**Which strain along [010] under uniaxial stress gives ZnAlInO4 (Imma) the minimum direct gap we want?**

At which strain along [010] under uniaxial stress does the minimum direct gap of ZnAlInO4 (Imma) reach 2.998 eV, to within 0.010 eV? Calculations with r2SCAN in the unnamed plane-wave code can answer that. The calculations can only be run at a fixed set of settings: -4.5, -3, -1.5 and 0 %.

A first calculation is made at 0 %. It returns 2.798 eV. With the first run at a limit of the range and its value too low, the remaining candidates all lie on one side. Trying −1.5 % next gives 2.867 eV. By a linear estimate from the last two runs, the target lies near −4.3 %. The run at −4.5 %, the nearest setting available, gives 2.997 eV. With that, the target of 2.998 eV is met within the tolerance after three runs.